**Selecting a crystal with a target maximum zone-centre phonon frequency without LO shift from crystals that contain bismuth**

From 14 crystals that contain bismuth, a crystal with a maximum zone-centre phonon frequency without LO shift of 330.0 cm⁻¹, within 7.0 cm⁻¹, was sought. Each candidate was calculated individually with PET-MAD-S 1.6 in UPET 0.3.1. Previously calculated values of the mean nearest-neighbour distance for the candidates are summarised below.

```
candidate	structure	mean nearest-neighbour distance (Å)
GaInBiSb	R3m	2.7710
Li3Al2Bi2	C2/m	2.8094
CaZnBiF	P4/nmm	2.5933
In3BiAs3P	Amm2	2.6573
NaBi	P4/mmm	3.4192
Ge2BiSb3S8	C222	2.7046
GaInBi2	P-4m2	2.8067
Ag6BiSb	P-6m2	2.7989
LiBiPCl	Pmn2_1	2.5465
AlGa3Bi3P	Pmm2	2.6288
Ga2InBi2P	I-4m2	2.6301
LiBiSe2	P4mm	2.6866
Al2In2BiAs3	Pm	2.5377
Zn2Bi	I4_1/amd	2.9354
```

The choice was guided by earlier results for crystals that contain bismuth, in which a larger mean nearest-neighbour distance mostly went with a lower maximum zone-centre phonon frequency without LO shift.

For NaBi, the first crystal calculated, the result was 165.5 cm⁻¹.

The next candidate, Zn2Bi, was chosen for its smaller mean nearest-neighbour distance of 2.9354 Å, because the previous value was too low. It gave 178.1 cm⁻¹.

The value was below the target. A crystal with a smaller mean nearest-neighbour distance, Al2In2BiAs3 at 2.5377 Å, was calculated next and yielded 349.2 cm⁻¹.

A straight line through the last two results placed the target at a mean nearest-neighbour distance of about 2.5823 Å. Of the remaining candidates, CaZnBiF came closest (2.5933 Å) and gave 255.4 cm⁻¹.

According to a linear estimate, the target corresponded to a mean nearest-neighbour distance of about 2.5491 Å. The next candidate was LiBiPCl (2.5465 Å), which gave 331.9 cm⁻¹.

With this result, the crystal that was looked for had been found.